We want the biaxial strain in the (001) plane at which MgZn3O4 (Cm) has a mean nearest-neighbour distance of 1.9850 Å, to within 0.0010 Å, and we find it with rigid-ion Morse calculations in LAMMPS. Results can be obtained for 0, +1.5, +3 and +4.5 % and nothing in between.

To begin with, a run at 0 % gives 1.9634 Å. The value so far is too low. Since stretching a crystal usually moves its atoms apart, the next setting to try is +3 %, which gives 1.9776 Å. On a straight line through the last two points, the target sits at about +4.6 %. The closest setting available is +4.5 %, with a result of 1.9844 Å. That is within the tolerance, so the search ends here after three runs.